**Search among crystals of four elements for a target effective electron mass**

Here, 17 crystals of four elements are candidates, and the task is to find one whose effective electron mass is 0.549 mₑ, within 0.090 mₑ. Effective electron mass is calculated for each in turn with optB88-vdW in SIESTA 5.4.2. The crystal structures had been relaxed with PBE before these calculations.

The table below lists the band gap of each candidate, taken from earlier calculations.

| candidate | band gap (eV) |
|---|---|
| MgCdW2O8 (P2) | 2.98 |
| AlGa3In2P6 (Pm) | 1.07 |
| LiPb2IO6 (Fm-3m) | 2.01 |
| Ba3HfTi2O9 (P4/mmm) | 1.73 |
| HfSiN2O (Cc) | 3.70 |
| Al5In2BN8 (P3m1) | 1.07 |
| Sc2GaInO6 (R32) | 3.04 |
| BaSrTi2O6 (R3m) | 2.36 |
| ZrSiN2O (Cc) | 3.24 |
| ScGa2BN4 (Pm) | 2.30 |
| Rb2ScAgBr6 (Fm-3m) | 2.82 |
| YScGa2N4 (R3m) | 0.72 |
| La2LuAlO6 (P4/mmm) | 1.36 |
| AlGaIn4P6 (Pm) | 0.85 |
| NaLiTa2O6 (R3) | 3.27 |
| Si2GeSnO8 (Cmmm) | 2.02 |
| WMoPb2O8 (I-4) | 2.93 |

Earlier results for crystals of four elements show that those with a larger band gap mostly have a larger effective electron mass, and this guides the choice.

For the first candidate, WMoPb2O8, the result is 1.118 mₑ.

Si2GeSnO8 follows, as its band gap of 2.02 eV is smaller and the last result was too high. The result is 0.284 mₑ.

Drawing a straight line through the last two results points to a band gap of about 2.31 eV. ScGa2BN4, with 2.30 eV, is nearest among those left and gives 0.268 mₑ.

The result for ScGa2BN4 moved away from the target, against the rule of thumb, so band gap is not all that counts. The search goes on. Since the result is too low, Rb2ScAgBr6 is chosen for its larger band gap (2.82 eV). It gives 0.505 mₑ.

That value lies within the tolerance, and the search among crystals ends here after four runs.